# A search over crystals that contain germanium for a chosen value of net spin moment per atom

The question is which of 9 crystals that contain germanium reaches a net spin moment per atom of 1.2 μB, within 0.1 μB. We answer it by calculating one candidate after the other with PBEsol in GPAW. Earlier calculations give the following values of volume per atom for the candidates.

| candidate | volume per atom (Å³) |
|---|---|
| Ti3Co3SiGe2 (P-62m) | 13.048 |
| Fe4Co2SiGe (P-4m2) | 10.987 |
| MnGe3TeSe3 (P4/mmm) | 21.911 |
| Mn2FeCoGe2 (P-6m2) | 11.771 |
| FeSiGe (Cmmm) | 12.976 |
| Mn2FeGe (Ama2) | 11.529 |
| Co3W3SiGe2 (P-62m) | 12.937 |
| Co4PtRu2Si2Ge2 (P3m1) | 12.926 |
| TaFeGe2O6 (P4/mmm) | 11.594 |

Among crystals that contain germanium, a larger volume per atom has mostly gone together with a smaller net spin moment per atom in earlier results, and this guides our choice.

The first candidate is Ti3Co3SiGe2, and its net spin moment per atom comes out as 0.0 μB.

The result is below the target. We therefore try Fe4Co2SiGe, with a smaller volume per atom of 10.987 Å³, and obtain 1.2 μB.

This crystal meets the requirement, which completes the search.